Which of 11 crystals of two elements has a Debye temperature of 672.7 K, within 30.0 K? The Debye temperature is calculated for one candidate at a time with AM05 in SIESTA.

Known values of mean atomic mass for all candidates:

```
candidate,mean atomic mass (u)
NbN (I4_1md),53.46
InAs (zinc blende),94.87
Co3Au (Cu3Au type),93.44
PbO (rock salt),111.60
AlRh (CsCl type),64.95
GaN (wurtzite),41.87
AlN (wurtzite),20.49
PbSe (rock salt),143.09
CsAu (CsCl type),164.94
SiO2 (rutile),20.03
YP (rock salt),59.94
```

Among crystals of two elements, a higher mean atomic mass has mostly gone with a lower Debye temperature in earlier results, and the search uses this as a guide.

1. The first candidate is PbSe, with a Debye temperature of 201.6 K.
2. For AlRh, chosen for its lower mean atomic mass of 64.95 u after a result that was too low, the calculation gives 497.4 K.
3. Since the result is too low, the next candidate has a lower mean atomic mass. GaN, with 41.87 u, gives 607.9 K.
4. From a linear estimate through the last two results, the target lies near a mean atomic mass of 28.34 u. The closest remaining candidate is AlN, at 20.49 u, which gives 915.1 K.

Search outcome: the results so far and the rule guiding the search indicate that the wanted crystal should have a mean atomic mass between 20.49 u and 41.87 u. None of the untried candidates falls in that range. The closest value found was that of GaN, at 607.9 K, after four runs.